The aim is to find, among 15 crystals that contain aluminium, one whose band gap is 5.47 eV within 0.20 eV. Candidates are done one at a time, with G0W0@PBE in VASP. The geometries come from an earlier relaxation with LDA.

The mean atomic mass of each candidate is listed below. These values are already known.

\begin{tabular}{lr}
\hline
candidate & mean atomic mass (u) \\
\hline
ScAlGaInO6 (R3) & 35.2 \\
Sc2AlGaO6 (P-6m2) & 28.3 \\
ScAlGa2S6 (R3) & 40.4 \\
ScAlGa2In2N6 (P1) & 43.8 \\
AlGa2InS6 (R3) & 47.4 \\
GaAlN2 (P-6m2) & 31.2 \\
AlGaInN3 (P2\_1) & 42.3 \\
LaYAl2O6 (R32) & 37.8 \\
AlGa2As3 (P3m1) & 65.2 \\
Al3GaIn2N6 (P3m1) & 38.7 \\
AlGa3O6 (R3) & 33.2 \\
GaAlAs2 (P3m1) & 61.6 \\
Al2InN3 (P3m1) & 35.1 \\
Sc2AlBiO6 (R3) & 42.2 \\
ScAlCu2O4 (P-3m1) & 32.9 \\
\hline
\end{tabular}

In crystals that contain aluminium, mean atomic mass and band gap mostly move in opposite directions, according to earlier results. So a higher mean atomic mass points to a smaller band gap. This guides the choice.

First comes AlGa2As3, with a band gap of 1.76 eV. This is below the target. A candidate with a lower mean atomic mass is needed, and ScAlGa2S6 (40.4 u) is chosen. It gives 2.02 eV. The value is too low. So the next pick is Sc2AlGaO6, whose mean atomic mass is lower, at 28.3 u. It gives 5.36 eV. This crystal is the one sought. No further candidates need checking.